**Density of NiPd2PtSi4 (Pm) as a function of biaxial strain in the (001) plane**

We determine, with PBE in CP2K, the biaxial strain in the (001) plane at which NiPd2PtSi4 (Pm) attains a density of 8.227 g/cm³ to within 0.020 g/cm³. The accessible settings are restricted to -2, -1, 0, +1 and +2 %.

The run at 0 % returns 8.272 g/cm³. Because stretching a crystal usually lowers its density, a value that is too high points to +1 %. It gives 8.194 g/cm³. The neighbouring settings 0 % and +1 % bracket the target of 8.227 g/cm³, but neither result is within tolerance. The closest is +1 %, with 8.194 g/cm³. Linear interpolation between the two reaches the target at about +0.6 %.